We want to find the biaxial strain in the (001) plane at which Ta (bcc) has a Fermi velocity of 6.070 ×10⁵ m/s, within 0.030 ×10⁵ m/s. The runs are done with r2SCAN, using the unnamed code. We should keep in mind that runs can only be made at the following settings: 0, +1, +2 and +3 %.

The first calculation is done at 0 %. It gives 6.190 ×10⁵ m/s. With the first run at one end of the range and its value too high, there is only one direction left to search. +1 % comes next and yields 6.086 ×10⁵ m/s. This result is within the tolerance, so the search is finished.